I want to find the biaxial strain in the (010) plane at which Pd3Pt2IrGe3 (Pm) has a strain normal to the plane of 3.1 %, within 0.4 %. For this, I run r2SCAN calculations in VASP. The set of settings I can compute is fixed to -3, -1.5, +1.5 and +3 %, and no other setting can be checked.

I start at +1.5 %. The result is -2.3 %. The last run left the value too low. Given that a crystal that is stretched in a plane usually gets thinner across it, the next setting should be -3 %. With it I get 4.3 %. A straight line through the last two runs reaches the target at about -2.2 %. The nearest available setting is -1.5 %, which gives 2.2 %. The search ends without a match. Neighbouring settings -3 % and -1.5 % bracket the target of 3.1 %, yet both results stay outside the tolerance. I record -1.5 % as the closest, with 2.2 %, and note that linear interpolation puts the target at about -2.1 %.